### Finding the biaxial strain in the (0001) plane that gives LiNbO3 (R-3c) a chosen volume per atom

Which biaxial strain in the (0001) plane gives LiNbO3 (R-3c) a volume per atom of 10.50 Å³, within 0.04 Å³? We find out by calculation with LDA in VASP 6.6.1. Runs are available only at -3, -1.5, 0, +1.5 and +3 %.

First run: at 0 %, the result is 10.30 Å³. At this point the value is too low. A known fact helps here: stretching a crystal usually gives it more volume. It points the search toward +3 %. The value for +3 % is 10.69 Å³. A straight line through the last two runs reaches the target at about +1.5 %. The nearest available setting is +1.5 %. It gives 10.49 Å³. This meets the target within the tolerance. The search took three runs.